# Screening films that contain arsenic for a target ionisation energy

The target is an ionisation energy of 5.817 eV, within 0.070 eV, among 9 films that contain arsenic. We evaluate the candidates singly with optB88-vdW in CP2K 2026.2. We take the crystal structures as relaxed with r2SCAN and do not relax them again. The table below lists the band gap of every candidate from earlier calculations.

| candidate | crystal structure | film | band gap (eV) |
|---|---|---|---|
| CdSnAs2(11-20) | R-3m | 4.0 Å | 1.257 |
| Sr2Au2AsP(11-20) | P-6m2 | 8.8 Å | 0.416 |
| BaAgAs(11-20) | P6_3/mmc | 9.0 Å | 0.349 |
| AlGa3As2P2(010) | Cm | 5.9 Å | 0.468 |
| GaInAs2(11-20) | R3m | 4.2 Å | 1.533 |
| Al4GaAs5(010) | Cm | 4.0 Å | 1.985 |
| AlGa2SbAs2(100) | I-4m2 | 4.1 Å | 1.059 |
| Al2GaAsP2(11-20) | P3m1 | 7.8 Å | 1.385 |
| Ga5AsP3N(100) | Imm2 | 7.5 Å | 0.454 |

The search draws on earlier results for films that contain arsenic, in which the ionisation energy is mostly higher where the band gap is larger. We begin with CdSnAs2(11-20), which gives 5.329 eV. The result falls short of the target. We therefore pick GaInAs2(11-20), whose band gap is larger at 1.533 eV, and obtain 5.313 eV. With GaInAs2(11-20), the value moves away from the target despite the rule of thumb. The band gap is thus not the only factor, and we go on. Since the value lies below the target, we choose a larger band gap and calculate Al4GaAs5(010) (1.985 eV), which gives 5.791 eV. That matches the target of 5.817 eV, and the search stops after three runs.